### Selecting one of the crystals of three elements by its minimum direct gap

The task: find, among 9 crystals of three elements, one with a minimum direct gap of 0.6 eV, to within 0.1 eV. Each candidate is calculated separately with BLYP in VASP 6.6.1. Geometry: relaxed with r2SCAN before the calculations shown here.

The table below gives the mean atomic mass of all candidates. These values are known beforehand.

\begin{tabular}{lrr}
\hline
candidate & structure & mean atomic mass (u) \\
\hline
Ca2SnO4 & Imma & 37.55 \\
NaSbO3 & Cmcm & 38.55 \\
Sc3In2N5 & Immm & 43.45 \\
Nb2Pd3Te8 & Pbam & 117.37 \\
Nb2Pd3S8 & Pbam & 58.58 \\
Nb2Pd3Se8 & Pbam & 87.45 \\
Mg6Se5S & R3 & 47.73 \\
TaCu3Se4 & I-42m & 85.93 \\
Ag3PO4 & R3c & 52.32 \\
\hline
\end{tabular}

For crystals of three elements, a higher mean atomic mass mostly means a smaller minimum direct gap. We use this to choose the next candidate.

The first candidate is NaSbO3. Its minimum direct gap comes out at 1.2 eV. Above the target. Next candidate: Nb2Pd3S8, with a higher mean atomic mass of 58.58 u. Result: 0.9 eV. From a straight line through the two most recent points, a mean atomic mass of about 78.61 u is expected to meet the target. Among those left, TaCu3Se4 (85.93 u) is nearest, and its result is 0.6 eV. The result is within the tolerance of the target. We have found the crystal.